Lattice parameter a of TaN (WC type) as a function of share of N replaced by C: locating a target value

Using VASP with PBEsol, a series of runs is made to locate the share of N replaced by C at which the lattice parameter a of TaN (WC type) matches 2.9898 Å to within 0.0050 Å. Only the settings 0, 33.3, 66.7 and 100 % are available for these runs.

The first run, at 33.3 %, gives 2.9585 Å. That is too low, but which way to go is not yet known from one run. A trial at 100 % gives 3.0241 Å. A straight line through the last two runs reaches the target at about 65 %. The nearest available setting is 66.7 %, which gives 2.9922 Å. This is within tolerance of the target, so the search ends here.